The transverse strain of ScAl2BiO6 (R3) is to reach 0.27 % within 0.05 %. The strain along [1-100] under uniaxial stress needed is found by calculations with PBE in VASP. Runs are possible only at -1.6, -0.8, +0.8 and +1.6 %.

At +1.6 %: -0.44 %. The result is too low, and a crystal that is stretched in one direction usually shrinks across it. The search therefore continues with -0.8 %, giving 0.24 %. The search is complete after two runs, as this result lies within tolerance.